We wanted to find the pressure at which the band gap of GeSn3O4 (Cm) came to 1.917 eV, within 0.020 eV, and answered this with HSE06@PBE calculations in GPAW. The calculations started from structures that had been relaxed with rev-vdW-DF2. Calculations were limited to the settings 0, 1.5, 3 and 6 GPa.

At 0 GPa, the first calculation gave 2.152 eV. With the first run at the end of the available range and its result too high, every remaining candidate lay on one side. We took 1.5 GPa next and obtained 1.962 eV.

That step moved in the right direction but fell short, so we went on to 3 GPa and obtained 1.861 eV. The settings 1.5 GPa and 3 GPa were neighbours, and the target of 1.917 eV lay between their results. Neither result fell within the tolerance, so the search ended without a match. The closer of the two was 1.5 GPa, with 1.962 eV. A straight line between the two results reached the target at about 2.2 GPa.